Choosing the pressure for InCoAgAu (I-4m2) to reach a set lattice parameter a

The question here is at which pressure the lattice parameter a of InCoAgAu (I-4m2) reaches 4.520 Å, within 0.002 Å. We answer it with PBEsol calculations in VASP. The available settings for this search are 0, 1.5, 3 and 6 GPa, so the answer has to be taken from these alone.

Starting at 0 GPa, we obtain 4.538 Å. With the value too high, the choice of the next setting follows from the fact that pressure usually shortens the lattice parameters. Accordingly, 1.5 GPa is tried next, and it yields 4.525 Å. Since the result is closer but still short of the target, we continue to 3 GPa, which yields 4.521 Å. This is within the tolerance, and the search ends with three runs in total.

The complete set of runs, in order of execution, is given in the table that follows.

```
pressure (GPa)  a (Å)
0               4.538
1.5             4.525
3               4.521
```